At which thickness of a film with (110) faces does ZnS (zinc blende) attain an electron affinity of 3.625 eV, to within 0.020 eV? This was determined from PBE calculations performed with Quantum ESPRESSO. Prior to these calculations, the geometries were relaxed with PBEsol. Calculations are available only at the following settings: 3.8, 7.6, 11.4 and 15.2 Å.

We began at 7.6 Å, which yields 3.501 eV. This lies below the target. A second run at 3.8 Å, needed to determine the direction of change, yields 3.190 eV. The previous change moved the value away from the target. A run on the opposite side, at 15.2 Å, yields 3.635 eV. The tolerance is thus satisfied, and the search terminates after three runs.